### Target density for Pb5Te4S (I4/mmm): search over the biaxial strain in the (001) plane

This section finds the biaxial strain in the (001) plane that gives Pb5Te4S (I4/mmm) a density of 7.799 g/cm³. The tolerance is 0.020 g/cm³. PET-OMat-S calculations in UPET are used. The available settings are -1.5, -0.75, 0, +0.75 and +1.5 %. No other settings can be run.

A first calculation at 0 % yields 7.743 g/cm³.
The last result is too low, and stretching a crystal usually lowers its density. The next setting is -1.5 %. It yields 7.943 g/cm³.
A linear estimate from the last two runs puts the target near -0.42 %. We run at -0.75 %, the closest setting, and get 7.844 g/cm³.
The search ends without a match. The target of 7.799 g/cm³ sits between the results for -0.75 % and 0 %. These settings are adjacent, and neither result is close enough. The best is -0.75 %, giving 7.844 g/cm³. Interpolating linearly gives an estimate of about -0.42 %.